## Identification of a crystal with a given shear modulus among crystals that contain indium

Calculations with PET-MAD-S 1.6 in UPET are made, one candidate after another, to find which of 17 crystals that contain indium reaches a shear modulus of 23.24 GPa within 3.00 GPa.

For each of the candidates, the volume per atom is already known from previous calculations and is shown below.

| candidate | structure | volume per atom (Å³) |
|---|---|---|
| LuGaIn2 | P4/mmm | 21.7 |
| In4PN3 | P-43m | 17.8 |
| In5AsN4 | Imm2 | 17.5 |
| AlGaIn6P8 | P1 | 24.3 |
| AlGaInN3 | Pmm2 | 12.3 |
| In4SbAs3 | P-43m | 30.0 |
| In4AsP2N | P-42m | 23.4 |
| AlGaIn2Sb4 | I-42m | 32.0 |
| AlIn2SbP2 | Imm2 | 26.7 |
| YSc4AlIn2N8 | C2/m | 11.7 |
| Y5InN6 | C2/m | 14.4 |
| InB3P4 | P-43m | 14.9 |
| Sc2In2P3F3 | C2 | 20.4 |
| AlIn5As2N4 | Cm | 18.0 |
| MgTi4InC2 | P-6m2 | 15.1 |
| In5AsP4 | Imm2 | 26.2 |
| ZnIn2O4 | spinel | 12.7 |

Earlier results for crystals that contain indium show that those with a larger volume per atom mostly have a lower shear modulus. This guides the choice of candidates.

The first candidate is LuGaIn2, for which the shear modulus comes out as 34.06 GPa.

A larger volume per atom is called for, as the last value was too high. For AlGaIn6P8, with a volume per atom of 24.3 Å³, the calculation gives 34.11 GPa.

For AlGaIn6P8, the value departs from the target rather than approaching it, which shows that the volume per atom is not all that matters. The search goes on. Since the value is too high, In5AsP4 is calculated next, its volume per atom (26.2 Å³) being larger. The result is 28.57 GPa.

A straight line through the preceding two results points to a volume per atom of about 28.0 Å³. The candidate nearest this value is AlIn2SbP2 (26.7 Å³), for which 28.60 GPa is obtained.

This runs counter to the guiding tendency: AlIn2SbP2 is further from the target than before. The volume per atom accounts for the result only in part, and the search continues. Being too high, this result points to a crystal with a larger volume per atom. The choice falls on In4SbAs3 (30.0 Å³), which yields 22.58 GPa.

This crystal therefore meets the requirement, and the search ends.